The strain along [0001] under uniaxial stress at which the transverse strain of TaNbCo6 (P-6m2) reaches -0.548 %, within 0.060 %, was determined from PET-OMat-S calculations performed with UPET. The search is limited to the values -2.4, -1.2, +1.2 and +2.4 %, at which calculations can be performed.

A first run at -1.2 % gave 0.299 %. The value obtained so far was too high. Since a crystal that is stretched in one direction usually shrinks across it, the search moved to +1.2 %, which gave -0.287 %. Linear estimation from the last two runs gives approximately +2.3 %. The calculation was therefore performed at +2.4 %, the nearest setting available, and gave -0.542 %. At +2.4 %, the value of -0.542 % agrees with the target of -0.548 %, so no further runs were needed beyond these three runs.